At which strain along [111] under uniaxial stress does the uniaxial stress of Si3N4 (I-43d) reach 4.3 GPa, within 1.0 GPa? Calculations with PET-OMAD-S in UPET answer this. Calculations are available only at the following settings: -2, -1, +1 and +2 %.

Our starting point is −1 %, which gives −4.8 GPa. The value so far is too low. Since more stretching needs more tensile stress, the next setting should lie on the side this indicates, so we try +2 %. It gives 9.4 GPa. If we draw a straight line through the last two results, it meets the target near +0.9 %. We run at +1 %, the closest setting available, and obtain 4.7 GPa. This is within the tolerance of the target, so the search ends here.